**Setting the lattice parameter c of BaZrAl2O6 (P2_1/m) by varying the pressure**

We ask at which pressure the lattice parameter c of BaZrAl2O6 (P2_1/m) reaches 5.39 Å, within 0.01 Å. We answer this with PBEsol calculations in VASP 6.6.1. Calculations are available only at 0, 1.5, 3 and 6 GPa.

The first run, at 3 GPa, gives 5.33 Å.

The result to date is too low. The next step follows from the fact that pressure usually shortens the lattice parameters. Setting 0 GPa gives 5.39 Å.

This is within the tolerance, so no further run is needed.